Goal for SiC3 (P-4m2): find the biaxial strain in the (001) plane at which its maximum zone-centre phonon frequency without LO shift reaches 1039 cm⁻¹, within 2 cm⁻¹. We calculate this with RPBE in VASP. The available settings are limited to -2, -1, 0, +1 and +2 %, and the answer must be sought among these.

Run 1 at 0 % gives 1027 cm⁻¹. Too low so far. To see which direction helps, a second run at +2 %: 1004 cm⁻¹. The linear estimate says about -1.0 %. We ran the nearest available setting, -1 %, and got 1039 cm⁻¹. That is within the tolerance, so the search stops here after three runs.